YNbO4 (Cmmm): pressure required for a target minimum direct gap

For YNbO4 (Cmmm), the pressure giving a minimum direct gap of 2.45 eV within 0.01 eV is located with PBEsol calculations in CP2K. Runs exist for 0, 2.5, 5 and 7.5 GPa and for no other setting.

The calculation at 0 GPa comes first and gives 2.36 eV. The value from the first run, made at an extreme setting, is below the target. The search therefore moves to the settings on one side, starting with 5 GPa, which gives 2.42 eV. From a straight line through the last two results, the target lies at about 7.5 GPa. We run at 7.5 GPa, the nearest setting available, and obtain 2.45 eV. This meets the target within tolerance, which ends the search.